### The pressure required for a chosen volume per atom in AgCNO (Cmcm)

In this exercise, the pressure is varied until the volume per atom of AgCNO (Cmcm) equals 12.0 Å³ within 0.1 Å³. The values are calculated with r2SCAN+D3(BJ) using VASP 6.6.1. The admissible settings for a run are 0, 2, 4, 6 and 8 GPa. No other values can be treated.

We begin at 0 GPa, which yields 14.5 Å³. We know from physics that pressure lowers the volume per atom. With the present value too high, the appropriate next setting is 2 GPa, and the calculation there gives 13.4 Å³. Drawing a straight line through the two most recent points, we expect the target at roughly 4.5 GPa. The closest setting we can use is 4 GPa. It gives 12.8 Å³. A straight line through the last two runs reaches the target at about 6.7 GPa. The nearest available setting is 6 GPa, which gives 12.3 Å³. From a linear estimate based on the last two runs, the target should be reached at about 7.2 GPa. The run at 8 GPa, the nearest possible setting, gives 12.0 Å³. This lies within the tolerance of the target, and the search ends here after five runs.

The runs described above are collected in the following table, in the order in which they were carried out.

| pressure (GPa) | volume per atom (Å³) |
|---|---|
| 0 | 14.5 |
| 2 | 13.4 |
| 4 | 12.8 |
| 6 | 12.3 |
| 8 | 12.0 |